Which of 10 crystals of two elements reaches a band gap of 1.2 eV, within 0.2 eV? AM05 calculations in SIESTA 5.4.2 test one candidate at a time. The geometries used here were relaxed with PBEsol beforehand.

The mean atomic mass of each candidate is already known:

\begin{tabular}{lr}
\hline
candidate & mean atomic mass (u) \\
\hline
NaTl (Fd-3m) & 114 \\
SiC (zinc blende) & 20 \\
GeO2 (rutile) & 35 \\
SiC (Ama2) & 20 \\
HfN (rock salt) & 96 \\
SiC (R3m) & 20 \\
Ge5C7 (Pmm2) & 37 \\
SiO2 (C2/c) & 20 \\
BN (wurtzite) & 12 \\
YCo5 (P6/mmm) & 64 \\
\hline
\end{tabular}

Since a higher mean atomic mass has mostly meant a smaller band gap for crystals of two elements in earlier results, the next candidate is picked by its mean atomic mass.

Starting with HfN, the calculated band gap is 0.0 eV. To go up, the next choice is YCo5, whose mean atomic mass of 64 u is lower. It gives 0.0 eV. The result is too low. Next comes Ge5C7, whose mean atomic mass is lower (37 u). It gives 0.0 eV. Since the result falls short of the target, the next candidate is chosen with a lower mean atomic mass. This is SiC (zinc blende), with a mean atomic mass of 20 u, and its calculation yields 1.2 eV. This is the crystal that was wanted, and the search ends.